Among 10 crystals that contain gallium, I look for one whose minimum direct gap is 1.00 eV within 0.04 eV. Each candidate gets its own r2SCAN+rVV10 calculation in VASP. The geometries come from a prior relaxation carried out with r2SCAN+D3(BJ).

For every candidate, the mean atomic mass is known in advance and given below.

```json
[
  {"candidate": "Ga2In4TeSe5", "structure": "Cm", "mean atomic mass (u)": 93},
  {"candidate": "GaTe", "structure": "R3m", "mean atomic mass (u)": 99},
  {"candidate": "GaInTe2", "structure": "P6_3mc", "mean atomic mass (u)": 110},
  {"candidate": "Ga6Te2Se3S", "structure": "Cm", "mean atomic mass (u)": 79},
  {"candidate": "Al3Ga5Se8", "structure": "P3m1", "mean atomic mass (u)": 66},
  {"candidate": "Ga5InTe6", "structure": "Cm", "mean atomic mass (u)": 102},
  {"candidate": "GaSe", "structure": "R3m", "mean atomic mass (u)": 74},
  {"candidate": "GaTlS2", "structure": "P-6m2", "mean atomic mass (u)": 85},
  {"candidate": "Ga7InSe8", "structure": "P3m1", "mean atomic mass (u)": 77},
  {"candidate": "Ga8Se5S3", "structure": "Cm", "mean atomic mass (u)": 66}
]
```

The choice follows what earlier results show for crystals that contain gallium, namely that the minimum direct gap tends to fall as the mean atomic mass rises.

1. First I calculate Ga7InSe8 and get 1.23 eV.
2. That is too high, so I take a crystal with a higher mean atomic mass next: GaTlS2, whose mean atomic mass is 85 u. It gives 0.71 eV.
3. Linear estimate from the last two runs: a mean atomic mass of about 81 u. Of those left, Ga6Te2Se3S (79 u) is nearest and gives 1.17 eV.

I did not find a suitable crystal. Based on the results and the guiding rule, the target of 1.00 eV calls for a mean atomic mass between 79 u and 85 u, and the candidates not yet computed all lie outside that range. Over three runs, the closest result was for Ga6Te2Se3S, with 1.17 eV.